At what biaxial strain in the (010) plane is the density of MgZnCd2O4 (Cmc2_1) equal to 5.798 g/cm³, within 0.009 g/cm³? r2SCAN calculations in VASP 6.6.1 give the answer. The search is limited to -3.6, -2.4, -1.2 and 0 %, as runs at other settings are not possible.

The search starts at 0 %, with a result of 5.625 g/cm³. -2.4 % comes next, because stretching a crystal usually lowers its density and the value so far is too low. It gives 5.736 g/cm³. A straight line through the two latest runs points to about -3.7 %. The run at -3.6 %, closest to it, gives 5.798 g/cm³. That result is close enough to 5.798 g/cm³. The search stops after three runs.